**A search of crystals of space group P4/mmm that contain oxygen for a given minimum direct gap**

Among 12 crystals of space group P4/mmm that contain oxygen, one is to be found whose minimum direct gap equals 2.4 eV within a tolerance of 0.1 eV. The candidates are calculated one after another, with r2SCAN+rVV10 in the unnamed code. The following values of the formation energy are available from earlier calculations.

```
candidate  formation energy (eV/atom)
Ca2ZrTiO6                       -3.43
Ca3ZnO4                         -2.80
HfSnPb2O6                       -2.21
Ba2TaInO6                       -2.98
ZrTiPb2O6                       -2.64
HfAl2PbO6                       -2.81
Ca3HgO4                         -2.56
CaHfAl2O6                       -3.26
HfGe2SnO6                       -1.71
BaHfAl2O6                       -3.21
ZrHfPb2O6                       -2.74
Mg2ZrTiO6                       -2.75
```

For crystals of space group P4/mmm that contain oxygen, earlier results indicate that the minimum direct gap is mostly smaller where the formation energy is higher. This trend is used in choosing the next candidate. For Ca2ZrTiO6, taken first, the minimum direct gap comes out as 3.0 eV. The value lies above the target. A candidate with a higher formation energy is therefore needed, and Ba2TaInO6, with -2.98 eV/atom, is calculated, giving 2.4 eV. This crystal meets the target within the tolerance, and no further candidates are examined after two runs.